# Which biaxial strain in the (100) plane gives BaSrO4 (Cmmm) the mean nearest-neighbour distance we want?

At which biaxial strain in the (100) plane does the mean nearest-neighbour distance of BaSrO4 (Cmmm) reach 1.917 Å, to within 0.001 Å? Calculations with BEEF-vdW in VASP can answer that. The calculations can only be run at a fixed set of settings: -1, -0.5, 0, +0.5 and +1 %.

Starting at -0.5 %, the calculation gives 1.910 Å.

It is well established that stretching a crystal usually moves its atoms apart. Given that the current value is too low, 0 % is the natural next choice, and it yields 1.917 Å.

That meets the target within the tolerance, so no further runs are needed.